Goal: a transverse strain of -0.6 % for Ti4Ta3VC8 (C2/m), within 0.1 %, by choosing the strain along [001] under uniaxial stress. Method: PET-OMAD-S, run in UPET 0.3.1. Runs are available only at -2.4, -1.2, +1.2 and +2.4 %.

We begin at +1.2 %. The result is -0.3 %. At this point the value is too high. A known fact helps here: a crystal that is stretched in one direction usually shrinks across it. It points the search toward +2.4 %. The value for +2.4 % is -0.6 %. This meets the target within the tolerance. The search took two runs.